We look for the pressure at which H5SeC9ClO (P-1) has a density of 2.250 g/cm³. A deviation of up to 0.020 g/cm³ is accepted. The calculations use r2SCAN+D3(BJ) in the unnamed code. Calculations are available only at 0, 1, 2 and 4 GPa.

The search starts at 0 GPa. The result is 2.106 g/cm³. The current value is too low. From physics, pressure raises the density. The search therefore moves to 2 GPa. This run gives 2.337 g/cm³. A straight line through the last two runs reaches the target at about 1.2 GPa. The nearest available setting is 1 GPa. It gives 2.240 g/cm³. The result falls inside the tolerance. The search is complete.